# Adjustment of strain along [110] under uniaxial stress to reach a set transverse strain for AlRu (CsCl type)

This search determined the strain along [110] under uniaxial stress at which the transverse strain of AlRu (CsCl type) equalled 0.34 % within 0.06 %, using PBE in the unnamed plane-wave code. Calculations could be carried out only at -2.4, -1.2, +1.2 and +2.4 %.

The search began at +2.4 %, where the calculation gave -0.60 %.

It was known that a crystal that is stretched in one direction usually shrinks across it. As the value was too low, -1.2 % was chosen next, and it gave 0.33 %.

This met the tolerance, and the search stopped after two runs.